We search 13 crystals that contain cadmium for a transverse speed of sound of 2.59 km/s, within 0.03 km/s. Candidates are calculated one by one with Stillinger-Weber in LAMMPS.

The table below shows the mean nearest-neighbour distance of each candidate, as found in earlier calculations.

| candidate | structure | mean nearest-neighbour distance (Å) |
|---|---|---|
| Zn5CdHg2S8 | Pm | 2.3758 |
| Zn3Cd5Te2Se2S4 | Cm | 2.4773 |
| Cd5TeS4 | R3m | 2.5471 |
| ZnCd4HgTe6 | Pm | 2.7471 |
| ZnCd3TeSe2S | Cm | 2.5199 |
| Cd4Te2SeS | P-42m | 2.6335 |
| Cd5Te3SeS | Pm | 2.6618 |
| ZnCdSe2 | P3m1 | 2.4941 |
| ZnCd4HgS6 | Pm | 2.4651 |
| CdHg2Te3 | Imm2 | 2.7984 |
| Zn6Cd6Te2SeS9 | P31m | 2.4241 |
| ZnCdSe2 | R3m | 2.4940 |
| ZnCd2Te2Se | Imm2 | 2.6523 |

Earlier results on crystals that contain cadmium show mean nearest-neighbour distance and transverse speed of sound moving in opposite directions in most cases. So a larger mean nearest-neighbour distance points to a lower transverse speed of sound.

1. We start with ZnCdSe2 (P3m1), which gives 2.33 km/s.
2. That is too low. So we take a crystal with a smaller mean nearest-neighbour distance: Zn6Cd6Te2SeS9, at 2.4241 Å. It gives 2.75 km/s.
3. A linear estimate from the last two points gives a mean nearest-neighbour distance of about 2.4508 Å. Of those left, ZnCd4HgS6 comes nearest, with 2.4651 Å. It gives 2.57 km/s.

The target was 2.59 km/s, and this crystal meets it. We stop after three runs.